Finding the biaxial strain in the (0001) plane that gives Ti2AlCuO6 (R3) a chosen mean nearest-neighbour distance

For Ti2AlCuO6 (R3), we look for the biaxial strain in the (0001) plane at which the mean nearest-neighbour distance comes to 1.894 Å, within 0.001 Å. Each run is a calculation with PET-MAD-S 1.6 in UPET. Calculations are available only at the following settings: -2.25, -1.5, -0.75 and 0 %.

Our starting point is −1.5 %, which gives 1.881 Å. The value so far is too low. Since stretching a crystal usually moves its atoms apart, the next setting should lie on the side this indicates, so we try −0.75 %. It gives 1.887 Å. If we draw a straight line through the last two results, it meets the target near +0.12 %. We run at 0 %, the closest setting available, and obtain 1.894 Å. The result lies within the tolerance, so no further runs are needed.